Looking for the biaxial strain in the (001) plane that gives GaP (zinc blende) the wanted strain normal to the plane

Task: tune the biaxial strain in the (001) plane until GaP (zinc blende) has a strain normal to the plane of 0.916 %, within 0.090 %. All runs are rSCAN in GPAW 26.7.0. The available settings are limited to -1, -0.5, +0.5 and +1 %, and the answer must be sought among these.

We started at +1 % and got −0.912 %.

The value so far is too low. Since a crystal that is stretched in a plane usually gets thinner across it, the next run uses −0.5 %, which gives 0.454 %.

Going by a linear estimate, about −1.01 %. The nearest setting is −1 %, giving 0.899 %.

Close enough to 0.916 %, so we're done.